Dependence of the mean nearest-neighbour distance of TaN (WC type) on biaxial strain in the (0001) plane

For TaN (WC type), the aim is a mean nearest-neighbour distance of 2.248 Å within 0.002 Å, reached by varying the biaxial strain in the (0001) plane. The runs use SevenNet-0 in SevenNet. Runs can be carried out at -1.5, 0, +1.5 and +3 %, and at no other setting.

At -1.5 %, the initial run gives 2.227 Å. It is known that stretching a crystal usually moves its atoms apart. As the result so far is too low, the search moves to 0 %, where the value is 2.238 Å.

The last two runs, joined by a straight line, point to roughly +1.4 %. At +1.5 %, the closest setting that can be used, the result is 2.249 Å. The result therefore matches the target of 2.248 Å within the tolerance, and no further runs are needed.